Finding the biaxial strain in the (0001) plane that gives GaInSb2 (P3m1) the wanted strain normal to the plane

The question addressed here is at which biaxial strain in the (0001) plane the strain normal to the plane of GaInSb2 (P3m1) reaches −1.01 %, within 0.10 %, and calculations with VASP 6.6.1 at the PBEsol level are used to answer it. It should be kept in mind that the available settings are limited to -2, -1, +1 and +2 %.

The first run, at −1 %, gives 0.52 %. The result so far was too high, and since a crystal that is stretched in a plane usually gets thinner across it, the next run used +2 %, which gave −1.05 %. This value is within the tolerance of the target, so no further runs were needed, and the search was complete after two runs.